At which biaxial strain in the (11-20) plane does the density of CoCuSn2 (P-3m1) reach 8.66 g/cm³, within 0.01 g/cm³? I answered this with PBEsol calculations in SIESTA. Runs are possible at -1.5, -1, -0.5 and 0 % and at no other settings.

I began with 0 % and got 8.54 g/cm³. The result so far is too low. Since stretching a crystal usually lowers its density, I moved to -1 %, which gives 8.62 g/cm³. Drawing a straight line through the last two results puts the target near -1.50 %. So next is -1.5 %, giving 8.66 g/cm³. This meets the target of 8.66 g/cm³ within the tolerance, and I stopped after three runs.

Here are all the runs described above, in the order I made them.

```
strain (%)  density (g/cm³)
0                      8.54
-1                     8.62
-1.5                   8.66
```